## Screening crystals of space group P-6m2 for a target mean nearest-neighbour distance

The target is a mean nearest-neighbour distance of 2.4989 Å within 0.0300 Å. Candidates are 12 crystals of space group P-6m2, calculated successively with PET-OMat-S in UPET 0.3.1.

Known values of mean atomic mass for all candidates are given below.

```
candidate  mean atomic mass (u)
KBa2AsBr2                  91.4
Ga3InN4                    47.5
CoNi4Cu5                   61.1
Ni4HgGe                    84.7
LaAgAu                    147.9
Hf6VSiC4                   99.8
CrMo2N3                    47.7
IrRu5                     116.3
Co9Mo                      62.6
AlGaIn2S6                  51.9
TiWSN                      69.4
La2BeSb2S                  93.7
```

The choice is guided by earlier results for crystals of space group P-6m2: those with a higher mean atomic mass mostly have a larger mean nearest-neighbour distance. AlGaIn2S6 is tried first, with a mean nearest-neighbour distance of 2.4626 Å. Too low. A higher mean atomic mass is needed, so Co9Mo (mean atomic mass 62.6 u) is calculated, giving 2.4697 Å. This is the crystal sought, found after two runs.